Searching over the biaxial strain in the (001) plane for a wanted in-plane stress in Hg2TeS (P-4m2)

At which biaxial strain in the (001) plane does the in-plane stress of Hg2TeS (P-4m2) reach 0.38 GPa, within 0.04 GPa? Calculations with r2SCAN in the unnamed code should answer this. The choice is limited to -1, -0.5, +0.5 and +1 %. Settings in between can't be run.

The first run, at +0.5 %, gives 0.20 GPa. So far the result is too low. We know that more stretching needs more tensile stress. That points to +1 %, which gives 0.39 GPa. Close enough to the target of 0.38 GPa. The search ends after two runs.